The question is which of 10 crystals of two elements has a density of 12.335 g/cm³, within 0.400 g/cm³. The density is calculated for one candidate at a time with MS2 in VASP.

Each candidate's mean atomic mass is already available and appears in the table below.

<table>
<tr><th>candidate</th><th>structure</th><th>mean atomic mass (u)</th></tr>
<tr><td>In3Pt2</td><td>P-3m1</td><td>146.92</td></tr>
<tr><td>GaP</td><td>zinc blende</td><td>50.35</td></tr>
<tr><td>GeSe</td><td>rock salt</td><td>75.80</td></tr>
<tr><td>HfC</td><td>P6_3mc</td><td>95.25</td></tr>
<tr><td>AgPt</td><td>P4/mmm</td><td>151.48</td></tr>
<tr><td>SiSn</td><td>P-3m1</td><td>73.40</td></tr>
<tr><td>La2O3</td><td>P-3m1</td><td>65.16</td></tr>
<tr><td>HfO2</td><td>fluorite</td><td>70.16</td></tr>
<tr><td>ScH2</td><td>fluorite</td><td>15.66</td></tr>
<tr><td>KO</td><td>P4_2/mnm</td><td>27.55</td></tr>
</table>

Among crystals of two elements, the mean atomic mass and the density have mostly risen together in earlier results: where the mean atomic mass is higher, the density is usually higher. The search uses this as a guide.

The first candidate is GaP, and its density comes out as 4.147 g/cm³. The result is below the target. I turn to a crystal with a higher mean atomic mass, In3Pt2 (146.92 u), which gives 12.351 g/cm³. This is the crystal that was looked for, so the search ends here.